**Selecting a crystal from crystals that contain tin by its density**

Which of 13 crystals that contain tin has a density of 4.69 g/cm³, within 0.20 g/cm³? The density is calculated for one candidate at a time with MACE-MPA-0 in MACE.

The following table gives the mean atomic mass of every candidate, which is known in advance.

```
candidate,mean atomic mass (u)
Si4Ge3Sn2C (Cm),58.0
SrCaHf4Sn2O12 (I4/mmm),63.6
SnPbB2O6 (R-3),44.4
Ge2SnO6 (C2/c),40.0
NiAuSn2 (P-3m1),123.3
InAu2Sn (F-43m),156.9
KLaZrSnO6 (I-4),48.4
Sn4Pb2Se5S (Cm),109.7
Sn7C (P-43m),105.4
Mg2CdSnO4 (Imm2),43.0
Sn2TeSe (R-3m),111.0
BaHf2SnO6 (P4/mmm),70.9
Cu2AuPdSn2 (P4/nmm),111.3
```

For crystals that contain tin, earlier results indicate that the density is mostly higher where the mean atomic mass is higher. The search uses this to decide which candidate to try. Starting with NiAuSn2, the calculated density is 10.04 g/cm³. Because the value is too high, the search turns to Ge2SnO6, which has a lower mean atomic mass (40.0 u). The calculation gives 4.79 g/cm³. The search is complete after two runs, because this crystal matches the target within the tolerance.